Among 10 sheets that contain zirconium, one is sought whose ionisation energy is 5.62 eV, within 0.03 eV. Each candidate is calculated in turn, using PBE in GPAW. The table below lists the band gap of each candidate. These values come from earlier calculations.

| candidate | band gap (eV) |
|---|---|
| ZrHf3Se5S3 | 0.61 |
| Zr3PtSeS7 | 0.69 |
| ZrSnO4 | 2.63 |
| ZrTiPtS6 | 0.92 |
| ZrHf2S6 | 1.26 |
| Zr2TiSe3S3 | 0.37 |
| ZrHfSeS3 | 0.88 |
| Zr2Hf2Se5S3 | 0.67 |
| ZrTiSe2S2 | 0.00 |
| ZrSe2 | 0.49 |

For sheets that contain zirconium, a larger band gap mostly goes with a higher ionisation energy. The search uses this as a guide. Zr2Hf2Se5S3 is the first candidate. Its ionisation energy is 5.80 eV. This lies above the target. A crystal with a smaller band gap is tried next: ZrSe2, at 0.49 eV. The result is 5.61 eV. This is the crystal that was looked for. The search ends here.